Choosing the biaxial strain in the (10-10) plane that gives AlInO3 (R3m) a wanted band gap

At which biaxial strain in the (10-10) plane does the band gap of AlInO3 (R3m) come to 2.061 eV, within 0.005 eV? This is answered with calculations in VASP 6.6.1, using PBE. The available settings are limited to -2.25, -1.5, -0.75 and 0 %.

We begin with a run at 0 %. This gives 2.029 eV.

The first run was made at a setting at one end of the range, and its value was too low, so only settings on one side remain. The next run therefore uses -0.75 %, which gives 2.062 eV.

That meets the target of 2.061 eV. No further runs are needed.

By interpolation, the setting for exactly 2.061 eV is about -0.727 %.